We look for the biaxial strain in the (100) plane that brings the volume per atom of CaMgF4 (P4/mmm) to 12.171 Å³, to within 0.030 Å³, calculating with PBE in CP2K 2026.2. The settings available for the runs were -2, -1, 0, +1 and +2 %, and no others.

We start at 0 %, which gives 12.455 Å³.

The value so far is too high. Since stretching a crystal usually gives it more volume, the next setting should lie on the side that corrects this, so we try -1 %, which gives 12.322 Å³.

Going by a straight line through the last two runs, the target lies at about -2.1 %. So the next run is at -2 %, the nearest possible setting, which gives 12.188 Å³.

That is close enough to the target of 12.171 Å³, and the search stops after three runs.